To find an effective hole mass of 0.09 mₑ within 0.01 mₑ among 8 crystals of space group R-3m that contain tellurium, we calculated the candidates one at a time with rev-vdW-DF2 in VASP.

Earlier calculations give the minimum direct gap of each candidate, listed below.

| candidate | minimum direct gap (eV) |
|---|---|
| Bi2TeSe2 | 0.5 |
| P2Te2S | 0.6 |
| AlSiTe | 1.2 |
| Sc2TeSe2 | 1.4 |
| GeBi2Te4 | 0.5 |
| La2Te2S | 1.0 |
| SnBi2Te4 | 0.4 |
| Sc2SnTe4 | 0.7 |

Among crystals of space group R-3m that contain tellurium, a larger minimum direct gap has mostly gone with a larger effective hole mass in earlier results, and the search uses that as a guide. We start with P2Te2S, which gives 0.23 mₑ. Since that is too high, we pick Bi2TeSe2, whose minimum direct gap is smaller at 0.5 eV. Its result is 0.18 mₑ. Too high. We move to a smaller minimum direct gap and try SnBi2Te4 (0.4 eV), which gives 0.09 mₑ. This is the crystal the search was after, found after three runs.